Matching a wanted band gap within crystals that contain sulfur

Which of these 15 crystals that contain sulfur has a band gap of 3.378 eV, within 0.100 eV? We calculate the band gap one candidate at a time with mBJ in VASP. For the geometry, we relied on structures relaxed earlier with r2SCAN.

The table gives the known mean atomic mass of each candidate.

```json
[
  {"candidate": "Mg2GaAgSe2S2 (Pmn2_1)", "mean atomic mass (u)": 56.03},
  {"candidate": "K2Na2H4SeS3 (Cm)", "mean atomic mass (u)": 25.28},
  {"candidate": "ZrHfSN2 (Cm)", "mean atomic mass (u)": 65.96},
  {"candidate": "NaMgAlS3 (C2/c)", "mean atomic mass (u)": 28.41},
  {"candidate": "Zn5Se4S (R3m)", "mean atomic mass (u)": 67.48},
  {"candidate": "TlBiS2 (R-3m)", "mean atomic mass (u)": 119.37},
  {"candidate": "CaAgAuSiS4 (C2)", "mean atomic mass (u)": 62.66},
  {"candidate": "Cd2SeS (P-6m2)", "mean atomic mass (u)": 83.96},
  {"candidate": "HgS (wurtzite)", "mean atomic mass (u)": 116.33},
  {"candidate": "MgZnGeS4 (Imma)", "mean atomic mass (u)": 41.51},
  {"candidate": "Pb2SeS (R-3m)", "mean atomic mass (u)": 131.36},
  {"candidate": "Ga2TeSeS (Cc)", "mean atomic mass (u)": 75.62},
  {"candidate": "MgZnCd2S4 (P3m1)", "mean atomic mass (u)": 55.34},
  {"candidate": "BeCd3SeS3 (R3m)", "mean atomic mass (u)": 65.17},
  {"candidate": "Na3SbSeS3 (R3m)", "mean atomic mass (u)": 45.74}
]
```

Previous calculations on crystals that contain sulfur show a pattern: where the mean atomic mass is higher, the band gap is mostly smaller. This steers our choice.

Starting with Ga2TeSeS, we get a band gap of 2.611 eV.

Since we fell short, the next candidate is MgZnCd2S4, whose mean atomic mass is lower at 55.34 u. It comes out at 2.969 eV.

A linear estimate from the last two results points to a mean atomic mass near 32.17 u. The nearest remaining candidate is NaMgAlS3 (28.41 u), which gives 3.441 eV.

This crystal meets the target of 3.378 eV, which completes the search.